The aim is to find the biaxial strain in the (010) plane at which the density of Zr3HfO8 (Pmm2) reaches 6.94 g/cm³, within 0.01 g/cm³. This is determined by calculations with PBE in the unnamed plane-wave code. Runs can be carried out at 0, +0.5, +1 and +1.5 % only.

The search begins at +1 %, where the result is 6.89 g/cm³.

At this stage the result is too low. It is known that stretching a crystal usually lowers its density. The search therefore moves to 0 %, where the calculated value is 6.98 g/cm³.

The straight line through the two latest results crosses the target at about +0.44 %. Accordingly, the next run is made at +0.5 %, the closest available setting. It gives 6.93 g/cm³.

This value agrees with the target of 6.94 g/cm³ within the tolerance, so no further run is required.